Setting the biaxial strain in its plane to reach a wanted band gap for SnSb2Te4 (single layer)

We want the biaxial strain in its plane that brings the band gap of SnSb2Te4 (single layer) to 0.585 eV, with a tolerance of 0.006 eV. To find it, we run calculations with PBE in GPAW at several settings. The available settings are limited to -0.8, 0, +0.8 and +1.6 %.

We start at 0 %. The result is 0.622 eV. We are above the target and need a second point to find the direction. At −0.8 %, the result is 0.641 eV. The last two runs define a straight line that meets the target at around +1.56 %. At +1.6 %, the closest setting, we get 0.516 eV. The results at 0 % and +1.6 % lie on either side of the target. A run at +0.8 %, between them, gives 0.583 eV. This meets the target of 0.585 eV within the tolerance, which took four runs in all. Interpolated between the calculated points, the exact value of 0.585 eV falls near +0.759 %.